This section locates, by PBEsol calculations in GPAW 26.7.0, the biaxial strain in the (0001) plane for which the Fermi velocity of AuPd (R-3m) equals 4.96 ×10⁵ m/s within 0.01 ×10⁵ m/s. Calculations are available only at -0.5, 0, +0.5 and +1 %.

A first run at 0 % returns 5.14 ×10⁵ m/s. Since the result exceeds the target and the direction of change is not yet known, a second run follows at +1 %, yielding 4.96 ×10⁵ m/s. This result lies within the tolerance, which ends the search after two runs.